Pressure and the band gap of AsOF (Cc): locating a target value

We want the band gap of AsOF (Cc) to be 4.034 eV, within 0.010 eV. The question is which pressure gives this. Calculations with optB88-vdW in VASP 6.6.1 answer it. Before these calculations, the structures had been relaxed with HSE06+D3. Only the following settings can be computed: 0, 2, 4 and 8 GPa.

The first run is at 0 GPa. It gives 4.233 eV. The first run used a setting at one end of the range, and its value is too high. Only settings on one side remain. The next run uses 2 GPa. It gives 4.131 eV. Fit a straight line to the last two points. The target falls at about 3.9 GPa. So the next run is at 4 GPa. It gives 4.103 eV. A linear estimate from the last two runs gives about 8.9 GPa. The nearest available setting is 8 GPa. There we get 4.031 eV. This value is close enough to the target of 4.034 eV. The search stops here.